Our goal is to find, among 9 crystals of space group R-3c that contain selenium, a crystal with a formation energy of -0.307 eV/atom, to within 0.040 eV/atom. The formation energy is calculated with PBEsol in GPAW, one candidate at a time.

Earlier calculations give us the mean nearest-neighbour distance of every candidate, as listed here:

| candidate | mean nearest-neighbour distance (Å) |
|---|---|
| Ga2Se3 | 2.5349 |
| CdSe3C | 2.0377 |
| NaSe3N | 2.0727 |
| Mn2Se3 | 2.4366 |
| AlGaSe3 | 2.4074 |
| AlBiSe3 | 2.5940 |
| Fe2Se3 | 2.3487 |
| LuBSe3 | 2.1147 |
| YAlSe3 | 2.5712 |

To choose the next candidate, we lean on earlier results for crystals of space group R-3c that contain selenium, which show that those with a larger mean nearest-neighbour distance mostly have a lower formation energy.

We begin with Mn2Se3. The calculation gives -0.401 eV/atom.

With the value below the target, AlGaSe3 is tried next for its smaller mean nearest-neighbour distance of 2.4074 Å. The result is -0.518 eV/atom.

AlGaSe3 doesn't follow the rule of thumb, since its result lies further from the target. So there is more to it than the mean nearest-neighbour distance. As the result falls short of the target, Fe2Se3, with a smaller mean nearest-neighbour distance of 2.3487 Å, is calculated next and gives -0.329 eV/atom.

This is the crystal we were looking for, so the search ends here.